## Searching crystals of space group Immm that contain oxygen for a given maximum atomic spin moment

We want to find, among 15 crystals of space group Immm that contain oxygen, one with a maximum atomic spin moment of 3.12 μB (within 0.10 μB). Each candidate is calculated in turn using r2SCAN in the unnamed plane-wave code.

The volume per atom values below come from earlier calculations, one for each candidate.

```json
[
  {"candidate": "HfVSn2O8", "volume per atom (Å³)": 11.665},
  {"candidate": "Sr2FeO3", "volume per atom (Å³)": 14.957},
  {"candidate": "HfV3O8", "volume per atom (Å³)": 10.441},
  {"candidate": "BaSrFe6O8", "volume per atom (Å³)": 14.781},
  {"candidate": "Ti3WO8", "volume per atom (Å³)": 10.682},
  {"candidate": "Mg2NiO3", "volume per atom (Å³)": 9.180},
  {"candidate": "Sr2MnO3", "volume per atom (Å³)": 14.701},
  {"candidate": "NbVIr2O8", "volume per atom (Å³)": 10.794},
  {"candidate": "Ti2NbVO8", "volume per atom (Å³)": 10.708},
  {"candidate": "Ir3WO8", "volume per atom (Å³)": 10.859},
  {"candidate": "BaSrCo6O8", "volume per atom (Å³)": 13.787},
  {"candidate": "BaY2NiO5", "volume per atom (Å³)": 13.649},
  {"candidate": "Li2CuO2", "volume per atom (Å³)": 9.687},
  {"candidate": "Mg2VO3", "volume per atom (Å³)": 9.499},
  {"candidate": "Ti3VO8", "volume per atom (Å³)": 10.246}
]
```

Earlier results show that, for crystals of space group Immm that contain oxygen, those with a larger volume per atom mostly have a larger maximum atomic spin moment. The choice of candidates follows this. I started with Li2CuO2, whose maximum atomic spin moment comes out as 0.64 μB. That falls short, so the next candidate is Sr2MnO3, with a larger volume per atom of 14.701 Å³. Its result is 3.17 μB. This crystal matches the target within tolerance, which ends the search.